Tuning the in-plane stress of Na2S (antifluorite) by varying the biaxial strain in the (001) plane

The task is to find the biaxial strain in the (001) plane that gives Na2S (antifluorite) an in-plane stress of 1.231 GPa within 0.100 GPa. Each run is a PBEsol calculation in Quantum ESPRESSO. Runs are restricted to the following settings: -2, -1, +1 and +2 %.

The first run is at +1 % and gives 0.610 GPa.

So far the value is too low. The next setting follows from the fact that more stretching needs more tensile stress, which points to +2 %. Its result is 1.192 GPa.

With this result inside the tolerance, the search is complete after two runs.